Using VASP with LAK, a series of runs for KNbO3 (cubic perovskite) was made to locate the biaxial strain in the (001) plane that gives a strain normal to the plane of 0.397 % to within 0.080 %. Only the settings -2, -1, +1 and +2 % were accessible in the calculations.

The first run, at -2 %, gives 0.866 %.

It is known that a crystal that is stretched in a plane usually gets thinner across it. With the current value too high, -1 % is chosen next and yields 0.424 %.

Since this is within the tolerance, no further runs are needed, and the search is complete after two runs.